**Strain along [001] under uniaxial stress needed for a target density of ZrTiSn2O6 (Pmm2)**

This search varies the strain along [001] under uniaxial stress for ZrTiSn2O6 (Pmm2). The target density is 5.36 g/cm³, within 0.01 g/cm³. Each run is a calculation with PBE in the unnamed plane-wave code. The available settings are 0, +1, +2 and +3 %. No other setting can be run.

First run at 0 %. Result: 5.43 g/cm³. The value so far is too high. Since stretching a crystal usually lowers its density, the next setting is +1 %. It gives 5.40 g/cm³. A straight line through the last two runs reaches the target at about +2.3 %. The nearest available setting is +2 %. It gives 5.37 g/cm³. This is close enough. The search stops.